Finding the share of Ge replaced by Si that gives Mg2Ge (antifluorite) a wanted volume per atom

For Mg2Ge (antifluorite) I look for the share of Ge replaced by Si that brings the volume per atom to 21.68 Å³ within 0.03 Å³. The runs are PBE calculations done in VASP 6.6.1. The available settings are limited to 0, 25, 50, 75 and 100 %. No other settings can be run.

A first calculation at 75 % yields 21.56 Å³. The value is below the target. A single run does not tell me the direction, so I try 50 % next and get 21.70 Å³.

This is within the tolerance, so I stop here. By interpolating between the runs I estimate that exactly 21.68 Å³ is reached at about 53.6 %.